## Screening of crystals of three elements for a target minimum optical phonon frequency

This section searches 13 crystals of three elements for a minimum optical phonon frequency of 125.99 cm⁻¹, within 4.00 cm⁻¹. Calculations are done individually with VASP 6.6.1, using PBEsol. Values of volume per atom for each candidate, from earlier calculations, are listed below.

<table>
<tr><th>candidate</th><th>structure</th><th>volume per atom (Å³)</th></tr>
<tr><td>LaNi3B2</td><td>P6/mmm</td><td>11.49</td></tr>
<tr><td>Sn3PbO8</td><td>Cmmm</td><td>12.68</td></tr>
<tr><td>LiInO2</td><td>P4_12_12</td><td>13.47</td></tr>
<tr><td>In5P3N2</td><td>Imm2</td><td>20.85</td></tr>
<tr><td>SiGeO4</td><td>I-4m2</td><td>9.58</td></tr>
<tr><td>HfWSi</td><td>P3m1</td><td>17.38</td></tr>
<tr><td>TlSbTe2</td><td>R-3m</td><td>32.38</td></tr>
<tr><td>TlAgSe2</td><td>I-42d</td><td>28.42</td></tr>
<tr><td>CdPbO3</td><td>R-3</td><td>14.03</td></tr>
<tr><td>CuAgSn2</td><td>P3m1</td><td>20.16</td></tr>
<tr><td>Cd3HgS4</td><td>P3m1</td><td>25.00</td></tr>
<tr><td>HfTiO4</td><td>Pnc2</td><td>11.13</td></tr>
<tr><td>Sr2PbO4</td><td>Pbam</td><td>15.55</td></tr>
</table>

The selection uses a trend from earlier results for crystals of three elements: where the volume per atom is larger, the minimum optical phonon frequency is mostly lower.

Sr2PbO4 is calculated first and gives 69.07 cm⁻¹.

Below target. Next is SiGeO4, with a smaller volume per atom (9.58 Å³). Result: 256.81 cm⁻¹.

A straight line through the last two results puts the target at a volume per atom of about 13.74 Å³. Of the remaining candidates, LiInO2 comes nearest (13.47 Å³), and it gives 44.75 cm⁻¹.

Fitting a straight line to the last two points, the target corresponds to a volume per atom near 11.98 Å³. LaNi3B2, at 11.49 Å³, is the nearest candidate left and yields 124.14 cm⁻¹.

This crystal is the one sought, and the search ends.